Calculations with PW91 in SIESTA were made, one candidate at a time, to find which of 11 crystals that contain tin reached an effective hole mass of 0.72 mₑ, within 0.05 mₑ. Prior to these calculations, PBEsol had been used to relax the crystal structures. Values of the band gap for all candidates came from earlier calculations and are shown below.

| candidate | band gap (eV) |
|---|---|
| SnO2 (rutile) | 0.7 |
| Zr2HfSnO8 (I-4) | 3.8 |
| Sr2TiSnO6 (P4/m) | 2.5 |
| SiGe4SnN8 (R3m) | 1.5 |
| Hf2NiPtSn2 (R3m) | 0.6 |
| Si4SnC5 (R3m) | 1.0 |
| HfSnO4 (I4_1md) | 2.1 |
| TiSiSn2O8 (P3m1) | 2.9 |
| Hf2SiSnO8 (Pm) | 2.6 |
| MgCdSnO3 (P3m1) | 0.3 |
| SiSnC2 (P3m1) | 0.7 |

In selecting candidates, I relied on the trend found earlier for crystals that contain tin: those with a larger band gap mostly showed a larger effective hole mass. First, Si4SnC5 was calculated, with a result of 0.60 mₑ. To bring the value up, the search moved to a larger band gap: SiGe4SnN8, with 1.5 eV, gave 0.73 mₑ. This crystal therefore matched the target of 0.72 mₑ, and the search was complete after two runs.